A search was made for the share of Si replaced by Ge that brought the formation energy of Pd3PtSi4 (Cmc2_1) to -0.558 eV/atom, within 0.008 eV/atom, using calculations with PBEsol in GPAW. The calculations were restricted to 0, 25, 50, 87.5 and 100 %, and no other settings were available.

At 25 %, the initial calculation yielded -0.604 eV/atom. The result fell short of the target. With only one run, the direction of change was not yet known, so a further run was made at 50 %, which gave -0.577 eV/atom. The direction of the last step was correct, but the target had not yet been reached. A run at 100 % gave -0.524 eV/atom. As the target was between the results obtained at 50 % and 100 %, the setting 87.5 % was tried next, giving -0.537 eV/atom. Although the settings 50 % and 87.5 % were neighbours whose results enclosed the target of -0.558 eV/atom, neither result fell within the tolerance. The nearest value, -0.577 eV/atom, came from 50 %. A linear estimate between the two put the target at about 68 %.